We want the volume per atom of ScSi4Sn3 (Pm-3m) to be 21.8 Å³, within 0.1 Å³. The question is which biaxial strain in the (001) plane gives this. Calculations with PBE in VASP 6.6.1 answer it. The allowed settings are -1.5, -0.75, 0, +0.75 and +1.5 %. We cannot run a calculation at any other setting.

The first run is at 0 %. It gives 22.3 Å³. We have a value that is too high. It is known that stretching a crystal usually gives it more volume. This points to −0.75 % as the next setting. That run gives 22.1 Å³.

Draw a straight line through the last two results. It meets the target near −1.88 %. We run at −1.5 %, the closest setting. The result is 21.8 Å³. The target of 21.8 Å³ is reached within the tolerance. The search ends after three runs.